This brief searches 11 silver-doped crystals for one whose change in volume per atom is 1.56 %, to within 0.06 %. Each candidate is calculated in turn with r2SCAN, using the unnamed plane-wave code. Earlier calculations give the distance to the site's neighbours for every candidate, as shown in the table.

| candidate | crystal structure | defect | mean distance to neighbours (Å) |
|---|---|---|---|
| SrNi2Ge | P6_3/mmc | Ag-doped, cell of 32 atoms | 2.60 |
| Mg2Ge | antifluorite | Ag-doped, cell of 48 atoms | 2.81 |
| ZnWO4 | P2/c | Ag-doped, cell of 24 atoms | 2.22 |
| Cu2ZnSnS4 | I-42m | Ag-doped, cell of 40 atoms | 2.50 |
| Cu2SiS3 | Cmc2_1 | Ag-doped, cell of 36 atoms | 2.49 |
| PbTiO3 | P4mm | Ag-doped, cell of 40 atoms | 2.07 |
| LaIrSi3 | I4mm | Ag-doped, cell of 25 atoms | 2.54 |
| Cd8Au5 | I-43m | Ag-doped, cell of 26 atoms | 3.06 |
| In2AuSn2 | C222 | Ag-doped, cell of 30 atoms | 2.90 |
| Ir3Mo | P6_3/mmc | Ag-doped, cell of 24 atoms | 2.77 |
| SrCuO2 | P4/mmm | Ag-doped, cell of 32 atoms | 2.10 |

Within silver-doped crystals, those with a larger distance to the site's neighbours have mostly shown a smaller change in volume per atom in earlier results, and this guides the search.

We start with Ag-doped Cd8Au5, which gives 0.09 %. This is too low, so a crystal with a smaller distance to the site's neighbours is tried next: Ag-doped SrNi2Ge, whose distance to the site's neighbours is 2.60 Å. It gives 1.53 %. The result is close enough to 1.56 %, so this crystal is the one the search was looking for.